The task is to find the pressure at which ZnSe (wurtzite) has a Poisson's ratio of 0.344, within 0.002. Calculations with PBEsol, run in VASP 6.6.1, provide the answer. The available runs cover 0, 1, 2, 3 and 4 GPa and nothing in between.

We start at 1 GPa and obtain 0.322. That is too low, and a single run does not show which way to go, so a second run follows at 2 GPa. It gives 0.334.

A linear estimate based on the last two runs lands at about 2.8 GPa, so the next run uses 3 GPa, the nearest available setting. It gives 0.343. With the target reached within the tolerance, no further runs are needed. In total the search took three runs.